Target: electron affinity of HgTe (wurtzite) equal to 4.591 eV within 0.030 eV, varying thickness of a film with (10-10) faces. Method r2SCAN, code GPAW 26.7.0. There are no runs outside 4, 8, 12 and 15.9 Å, so intermediate settings cannot be checked.

I began at 8 Å and got 4.122 eV. Too low. With a single point the direction is unknown, so a second run at 4 Å: 4.011 eV. That step went the wrong way, so next is 12 Å, on the other side: 4.426 eV. The change was in the right direction but too small. A run at 15.9 Å gives 4.611 eV. That is close enough to 4.591 eV to be within the tolerance, so no further runs are needed.